**Tuning Al3In2CuO8 (Cm) to a wanted volume per atom by varying the biaxial strain in the (001) plane**

At what biaxial strain in the (001) plane does Al3In2CuO8 (Cm) reach a volume per atom of 11.562 Å³, to within 0.020 Å³? Calculations with SevenNet-l3i5 in SevenNet can settle this. Only the following settings are available for the runs: -1.6, -0.8, 0, +0.8 and +1.6 %.

At 0 % the result is 11.388 Å³.

At this point the result is too low. The physics helps here: stretching a crystal usually gives it more volume. So +0.8 % is the sensible next step, and it returns 11.473 Å³.

From the last two results, a straight line hits the target at roughly +1.64 %. The nearest setting, +1.6 %, gives 11.558 Å³.

That is within the tolerance, so the search stops here.